### A target work function among films with (10-10) faces that contain rhodium

We look for a work function of 4.920 eV, within 0.060 eV, among 10 films with (10-10) faces that contain rhodium. One crystal is calculated at a time. The method is PBEsol, and the program is the unnamed code.

Previously calculated values of the mean nearest-neighbour distance are shown below. Each row is one candidate.

| candidate | crystal structure | film | mean nearest-neighbour distance (Å) |
|---|---|---|---|
| ThRh2(10-10) | P6_3/mmc | 8.1 Å | 2.6389 |
| Co2Rh(10-10) | P-3m1 | 8.9 Å | 2.4412 |
| K2RhF6(10-10) | P-3m1 | 4.9 Å | 2.0899 |
| PdRh(10-10) | – | 9 Å, Rh at the surface | 2.6424 |
| Rh7Sn2Pb5(10-10) | – | 11 Å, Sn at the surface | 2.6921 |
| RhPb(10-10) | P6/mmm | 11.4 Å | 2.7286 |
| Rh7Si2Pb5(10-10) | – | 11 Å, Si at the surface | 2.5373 |
| CsKRhF6(10-10) | – | 10 Å, Cs at the surface | 2.1225 |
| RhTe2(10-10) | CdI2 type | 10.2 Å | 2.5723 |
| ThAlRh(10-10) | P-62m | 18.4 Å | 2.7351 |

Earlier results for films with (10-10) faces that contain rhodium show a trend. Those with a larger mean nearest-neighbour distance mostly have a smaller work function. This trend guides the choice of candidates.

First, RhPb(10-10) is calculated. It gives 4.184 eV. The value is too low. The next crystal, Rh7Si2Pb5(10-10), has a smaller mean nearest-neighbour distance of 2.5373 Å. The result is 4.273 eV. The last result is too low. A smaller mean nearest-neighbour distance should help, so Co2Rh(10-10) (2.4412 Å) is calculated. It gives 4.948 eV. This crystal reaches 4.920 eV within the tolerance. The search stops here.